The aim is to find the pressure at which VRuBi2O6 (P4/mmm) attains a lattice parameter c of 3.999 Å (tolerance 0.005 Å). Calculations with SevenNet-l3i5 in SevenNet 0.13.0 are used to answer this. Calculations are available only at the following settings: 0, 4, 8 and 12 GPa.

At 0 GPa, the initial calculation yields 4.066 Å. At this stage the result is too high. It is known that pressure usually shortens the lattice parameters. The search therefore moves to 4 GPa, where the value is 4.031 Å. On a linear estimate from the last two runs, about 7.7 GPa is required. The run at 8 GPa, closest to this, gives 3.998 Å. This lies within the tolerance, and the search ends here.